Which biaxial strain in the (0001) plane brings the mean nearest-neighbour distance of GaInAs2 (R3m) to 2.5387 Å, within 0.0010 Å? The answer is sought with PBE in VASP 6.6.1. Calculations are available only at the following settings: 0, +0.8, +1.6 and +2.4 %.

Starting at +1.6 %, the run gives 2.5537 Å. So far the result is too high. It is known that stretching a crystal usually moves its atoms apart. The search therefore continues with +0.8 % and obtains 2.5463 Å. A straight line through the last two runs reaches the target at about −0.02 %. The nearest available setting is 0 %, which gives 2.5390 Å. Here the result meets the tolerance, and the search ends.